Pressure as a control on the lattice parameter a of W (bcc)

We ask at which pressure the lattice parameter a of W (bcc) reaches 3.127 Å, within 0.002 Å, and answer this with calculations using EAM in LAMMPS. Only the settings 0, 4, 8 and 12 GPa enter the calculations, so the answer must come from among them.

The search starts at 0 GPa, where the result is 3.140 Å.

The search now has a value that is too high. Because pressure usually shortens the lattice parameters, it turns to 4 GPa, and this run produces 3.127 Å.

This is within the tolerance of the target value, so the search ends.